Task: find the share of In replaced by B at which the lattice parameter a of InP (zinc blende) reached 5.35 Å, within 0.10 Å. Calculations were run with PBE in VASP. Settings available for the runs: 0, 25, 75 and 100 %. Nothing in between could be run.

Started at 25 %. Result: 5.60 Å. Since the value was too high and one run gave no direction, the next run was placed at 75 %. Result: 4.93 Å. Neither 25 % nor 75 % gave a result within the tolerance, although the target of 5.35 Å fell between them and no setting lay between the two. The nearest result was 5.60 Å, from 25 %. Interpolating linearly between them gave an estimate of about 44 %.